Among 12 crystals that contain silicon, one with a longitudinal speed of sound of 4.842 km/s, within 0.100 km/s, is to be found. Candidates are calculated one by one with PBEsol in the unnamed code. The table below lists the volume per atom for each candidate, taken from earlier calculations.

| candidate | structure | volume per atom (Å³) |
|---|---|---|
| ZrHfSiGe | P4/mmm | 19.2 |
| Cu2HgSiSe3S | Cm | 21.2 |
| Ti2TaSi6 | C222 | 14.0 |
| ZnAl2SiAs4 | I-42m | 22.1 |
| HfSiGeSnO8 | Imm2 | 10.5 |
| SiSn2N4 | P2_1/m | 14.4 |
| TaNbSi2C4 | P3m1 | 12.1 |
| In2SiF6 | Fm-3m | 16.4 |
| ZnAg2SiSe2S2 | C2 | 21.7 |
| Ca6SiGeO2 | P4/mmm | 20.3 |
| VMoSiGe3 | Cm | 14.1 |
| Cu2HgSiTeSeS2 | Cm | 21.6 |

Earlier calculations on crystals that contain silicon show that the longitudinal speed of sound mostly decreases as the volume per atom increases. This rule, which we apply only to crystals that contain silicon, guides the choice.

For the first candidate, Cu2HgSiTeSeS2, we obtain a longitudinal speed of sound of 4.109 km/s. The value falls short, which points to a crystal with a smaller volume per atom. For ZrHfSiGe (volume per atom 19.2 Å³) the calculation yields 4.847 km/s. We can stop here, since ZrHfSiGe gives 4.847 km/s, close enough to the target of 4.842 km/s.